At which thickness of a film with (11-20) faces does the minimum direct gap of Zn3CdS4 (P3m1) come to 2.572 eV, within 0.030 eV? I tried to answer this with PBE+D3(BJ) calculations in SIESTA. All structures were first relaxed with PBE, and the calculations start from those. The settings available to me were limited to 3.9, 5.9, 7.8 and 9.8 Å.

My first run, at 9.8 Å, gives 2.430 eV.

Because I had started at an extreme setting and fallen short, there was only one direction left to go. I moved to 7.8 Å and obtained 2.562 eV.

Since this is within the tolerance, there was no need for another run.